## Search for the pressure that sets the density of CdSnO2 (P4mm)

For CdSnO2 (P4mm), the pressure is sought at which the density equals 6.79 g/cm³ to within 0.03 g/cm³. Each run uses r2SCAN+D3(BJ) in VASP 6.6.1. Calculations are available only at 0, 0.5, 1 and 2 GPa.

We start at 0 GPa, which gives 6.54 g/cm³. It is known that pressure raises the density. With the value so far too low, the search moves to 0.5 GPa, which yields 6.64 g/cm³. A straight line through the two latest runs meets the target at roughly 1.25 GPa. The next run is therefore at 1 GPa, the nearest available setting, giving 6.72 g/cm³. The target is not yet reached in this direction. At 2 GPa, further on, the value is 6.88 g/cm³. Between the adjacent settings 1 GPa and 2 GPa the result crosses 6.79 g/cm³, but neither run is within the tolerance. Of the two, 1 GPa comes closest with 6.72 g/cm³. Interpolating linearly, the target would be reached near 1.44 GPa.